The density of CdSnPbTe3 (Cm) is to be brought to 7.34 g/cm³, with a tolerance of 0.01 g/cm³, by varying the share of Te replaced by Se. All values are obtained from PBEsol calculations in VASP 6.6.1. Calculations can be carried out at the following settings only: 0, 33.3, 66.7, 83.3 and 100 %.

The search is begun at 33.3 %, where 7.37 g/cm³ is found. A value above the target is obtained, and a second point is needed to see the trend. At 0 %, the result is 7.46 g/cm³. The last step went the wrong way, so the setting is moved to the other side, to 83.3 %. This gives 7.30 g/cm³. A straight line through the last two runs reaches the target at about 62 %. The nearest available setting is 66.7 %, which gives 7.34 g/cm³. This is within the tolerance, and the search is ended.